The question is at which biaxial strain in the (100) plane the density of Cu2HgGeS4 (I-42m) reaches 5.385 g/cm³, within 0.009 g/cm³. Calculations with HSE12+SOC in the unnamed plane-wave code answer it. Calculations are available only at -2, -1, 0, +1 and +2 %, so the answer must be chosen from these settings.

The search begins at 0 % with a value of 5.466 g/cm³.

The value so far is too high. Since stretching a crystal usually lowers its density, the next run uses +2 %, which gives 5.384 g/cm³.

The target is reached at +2 %, where the value is 5.384 g/cm³. In all, two runs were needed.